The task is to find, among 10 crystals of four elements, one with an estimated Vickers hardness of 6.9 GPa within 0.1 GPa. The estimated Vickers hardness is calculated with LDA in CP2K, candidate by candidate. Earlier calculations have already provided the formation energy of every candidate:

| candidate | structure | formation energy (eV/atom) |
|---|---|---|
| AlGaInAs3 | P3m1 | -0.32 |
| GaIn2AsP2 | I-4m2 | -0.25 |
| Al4SbAsP2 | Pmm2 | -0.45 |
| In4SbAs2P | P-42m | -0.16 |
| Al2BAs2P | I-4m2 | -0.23 |
| Al2GaAs2P | I-4m2 | -0.48 |
| GaIn2SbP2 | P3m1 | -0.20 |
| Al2InAsP2 | I-4m2 | -0.44 |
| Ga4Sb2AsP | I-4 | -0.24 |
| AlGaSbAs | I2_12_12_1 | -0.28 |

In earlier results for crystals of four elements, the estimated Vickers hardness is mostly lower where the formation energy is higher. This is used to pick candidates. The first calculation, for AlGaInAs3, gives 5.7 GPa. The result is below the target, so the next candidate has a lower formation energy. Al4SbAsP2, at -0.45 eV/atom, gives 6.4 GPa. This is too low, so next is a crystal with a lower formation energy: Al2GaAs2P, with -0.48 eV/atom. It gives 6.9 GPa. That matches the target of 6.9 GPa, so this crystal is the one sought. The search ends after three runs.